In this search, the setting that changes is the strain along [0001] under uniaxial stress, and the goal is a uniaxial stress of −3.20 GPa for Zr2HfCN2 (P3m1), within 0.70 GPa. All runs use PET-OMAD-S in UPET 0.3.1. The calculations can only be carried out at a fixed set of settings, namely -2.4, -1.2, +1.2 and +2.4 %.

The search opens at +1.2 %, with a result of 3.41 GPa.

It is known that more stretching needs more tensile stress. Because the result obtained so far is too high, the next run uses −1.2 %, and it yields −3.68 GPa.

This is close enough to the target of −3.20 GPa, so the search stops after two runs.

Interpolated between the runs, the point of exactly −3.20 GPa lies near −1.04 %.